### Screening crystals of three elements for elastic constant C44

The target is an elastic constant C44 of 63.11 GPa, within 3.00 GPa, among 10 crystals of three elements. Each candidate is calculated in turn with rigid-ion Morse, using LAMMPS 22 Jul 2025. Below, the volume per atom of each candidate is given as found in earlier calculations.

```
candidate         structure  volume per atom (Å³)
SrZnO2               P4/mmm                  13.9
Ca3Zn2O5               R-3m                  11.7
BaSnO3     cubic perovskite                  14.0
ZrSiO4                F-43m                  24.4
CrFe3O6                  R3                   9.6
Mg5CoO6                P3m1                  12.0
Ba3Sn2O7             I4/mmm                  15.4
BaLi2O2            I4_1/amd                  16.3
MgZnO2                P-4m2                  11.9
TiSiO4                  I-4                  20.0
```

Within crystals of three elements, earlier results link a larger volume per atom to a lower elastic constant C44 in most cases, which guides the choice of candidates. Starting with SrZnO2 gives 44.04 GPa. With the result too low, Ca3Zn2O5 is chosen for its smaller volume per atom of 11.7 Å³. It returns 82.67 GPa. The last two points, taken on a straight line, suggest a volume per atom of about 12.8 Å³. The best remaining match is Mg5CoO6, with 12.0 Å³, and its result is 40.40 GPa. The value is below the target. A candidate with a smaller volume per atom, MgZnO2 at 11.9 Å³, gives 62.61 GPa. With this result, the crystal sought has been found, and the search stops after four runs.